# Screening of crystals that contain zinc for a prescribed Debye temperature

The search covers 9 crystals that contain zinc, with a target Debye temperature of 175.7 K and a tolerance of 20.0 K. Calculations are made with PBE in the unnamed code, one candidate at a time.

From previous calculations, the mean nearest-neighbour distance is available for each candidate. These values are given below.

| candidate | mean nearest-neighbour distance (Å) |
|---|---|
| LaZnSbS (P4/nmm) | 2.809 |
| ZnBe3Se3S (R3m) | 2.220 |
| Zn2NiPd (Pmmm) | 2.576 |
| MgZn3Sn2O8 (R-3m) | 2.032 |
| ZnBe3O4 (I-42m) | 1.708 |
| Zn2RhRu (Heusler) | 2.618 |
| LaZnPt2 (P4/mmm) | 2.845 |
| ZnSiN2 (P2_1/c) | 1.814 |
| ZnSiO3 (Ibam) | 1.700 |

Among crystals that contain zinc, a larger mean nearest-neighbour distance has mostly been found together with a lower Debye temperature in earlier calculations, and the search is guided accordingly.

1. MgZn3Sn2O8 is calculated first, giving 434.8 K.
2. The result is too high. Zn2NiPd, whose mean nearest-neighbour distance is larger at 2.576 Å, follows and gives 352.8 K.
3. Too high. A larger mean nearest-neighbour distance is chosen next, that of LaZnPt2 (2.845 Å), which yields 174.5 K.

This crystal is therefore the one that was sought, and the search ends.